The aim is a crystal with a formation energy of -1.49 eV/atom, within 0.10 eV/atom, chosen from 16 crystals that contain tantalum. Candidates are calculated one by one with PBEsol in VASP.

Here is the mean nearest-neighbour distance of each candidate, as found in earlier calculations.

| candidate | structure | mean nearest-neighbour distance (Å) |
|---|---|---|
| ScTa | P4/mmm | 2.8519 |
| TaSi2 | fluorite | 2.5974 |
| Li2TaNbO6 | Fm-3m | 2.1251 |
| NaLaTaRuO6 | F-43m | 2.1245 |
| ScTaSnAs | Pmmn | 2.6275 |
| ZrTaNb2W2 | Pmma | 2.8081 |
| TaNb2VC2N2 | Pm | 2.1764 |
| Ta3Nb5N8 | P3m1 | 2.2138 |
| TaAgO3 | Cmcm | 1.9569 |
| TaNbN | Cm | 2.1396 |
| K2TaVO6 | P4/mmm | 2.0752 |
| TaIr2RuO8 | Cmm2 | 1.9738 |
| Sr2CaTa3O9 | P4/mmm | 2.1675 |
| Ti2Ta2NbIr5 | P4/mmm | 2.7226 |
| Ta4CN | P31m | 2.1529 |
| TaNb2WC4 | Pmm2 | 2.2266 |

Earlier results tell me that, for crystals that contain tantalum, the formation energy mostly follows the mean nearest-neighbour distance. This guides which candidate I try next.

1. The first candidate is TaNb2VC2N2. It gives -0.78 eV/atom.
2. That is too high, so I turn to a crystal with a smaller mean nearest-neighbour distance: TaIr2RuO8, at 1.9738 Å. It gives -1.45 eV/atom.

That meets the target -1.49 eV/atom within the tolerance, so the search ends with this crystal.